Picking a crystal by transverse speed of sound from crystals that contain sulfur

Among 10 crystals that contain sulfur, I want the one whose transverse speed of sound comes to 1.601 km/s within 0.040 km/s. The transverse speed of sound is calculated with MACE-MPA-0 in MACE, candidate by candidate. Earlier calculations give the following volume per atom for the candidates:

| candidate | volume per atom (Å³) |
|---|---|
| Pb4TeS3 (Pm-3m) | 29.58 |
| BaMgSO (Cmcm) | 20.98 |
| Tl2SnBiAsS6 (P3) | 27.93 |
| MgHg3S4 (P3m1) | 26.09 |
| CsYHgS3 (Cmcm) | 30.07 |
| Cd3Te2S (I-4m2) | 32.89 |
| ZnCd2HgS4 (Pm) | 24.80 |
| Mg4TeS3 (Amm2) | 25.91 |
| Zr3HfS8 (Pm) | 20.81 |
| Zn2TeS (R3m) | 24.70 |

In earlier results for crystals that contain sulfur, volumes per atom and transverse speeds of sound mostly move in opposite directions, a larger volume per atom with a lower transverse speed of sound. That guides which candidate I try. I start with BaMgSO: 2.702 km/s. Above target, so I go to CsYHgS3, with a larger volume per atom of 30.07 Å³, and get 1.838 km/s. A straight line through the last two results puts the target at a volume per atom of about 32.56 Å³. Of the candidates left, Cd3Te2S is nearest (32.89 Å³), and it gives 1.585 km/s. That is the one. I stop here.